At which strain along [001] under uniaxial stress does Ti3CoPd2Ge3 (Amm2) attain a uniaxial stress of -2.72 GPa, within 0.40 GPa? The question was addressed by a series of PET-MAD-S 1.6 calculations in UPET. Runs can be carried out at -2, -1, +1 and +2 % and at no other settings.

Starting at -1 % gave -1.73 GPa.

As the result is too high and more stretching needs more tensile stress, the search was moved accordingly. With -2 %, -3.53 GPa was obtained.

Between -2 % and -1 %, two adjacent settings, the target of -2.72 GPa is crossed, but neither result is close enough to it. The nearest value is -3.53 GPa, for -2 %. By linear interpolation, the target would be reached at about -1.6 %.